This search looks for the biaxial strain in the (100) plane that gives GaIn3P4 (Cm) an in-plane stress of 0.965 GPa, within 0.100 GPa. Each run is a calculation with PBE in VASP. The calculations could be run only at -1, -0.5, +0.5 and +1 %.

A first run at +0.5 % returns 0.680 GPa.

The result is too low. Basic physics says that more stretching needs more tensile stress. This makes +1 % the sensible next setting. It returns 1.335 GPa.

The target of 0.965 GPa sits between two neighbouring settings, +0.5 % and +1 %. Both results stay outside the tolerance. So the search ends without a hit. The closest result belongs to +0.5 %: 0.680 GPa. A straight line between the two points meets the target at about +0.72 %.